**The density of PtS2 (CdI2 type) as a function of share of S replaced by Te**

I now ask what share of S replaced by Te brings the density of PtS2 (CdI2 type) to 9.56 g/cm³, allowing a tolerance of 0.08 g/cm³. To find out, I carried out a series of r2SCAN+D3(BJ) calculations in the unnamed plane-wave code. The available data are limited to the settings 0, 25, 62.5, 87.5 and 100 %.

The first run, at 0 %, gives 7.74 g/cm³.

I began at one end of the range of settings, and the result there was too low. All remaining candidates lie on the opposite side, so the second run uses 25 %. It gives 8.14 g/cm³.

The last step went in the right direction but not far enough, so I moved further, to 62.5 %. This gives 9.42 g/cm³.

Since the last change brought the value closer but not close enough, I went further, to 100 %, where the result is 10.05 g/cm³.

Because 62.5 % and 100 % give results on opposite sides of the target, I next ran at 87.5 %, which lies between them, and found 9.80 g/cm³.

Between 62.5 % and 87.5 %, which are adjacent among the available settings, the result passes through 9.56 g/cm³, but neither setting gives a value within the tolerance. I therefore report 62.5 % as the closest, with 9.42 g/cm³. Linear interpolation places the target at about 72 %.